Ir (fcc): the share of Ir replaced by Cu required for a given volume per atom

The share of Ir replaced by Cu at which the volume per atom of Ir (fcc) reaches 13.29 Å³, within 0.10 Å³, was determined by calculations with LDA in Quantum ESPRESSO. The settings at which runs are possible are limited to 0, 25, 50, 75 and 100 %.

A value of 11.74 Å³ was obtained from the first run, at 75 %. Too low a value was obtained, and one run does not show which way to go. A second run at 50 % gave 12.57 Å³.

From a straight line through the last two runs, the target is expected at about 28 %. The closest available setting is 25 %, and it gave 13.31 Å³. This agrees with the target of 13.29 Å³ within the tolerance. In total, three runs were made.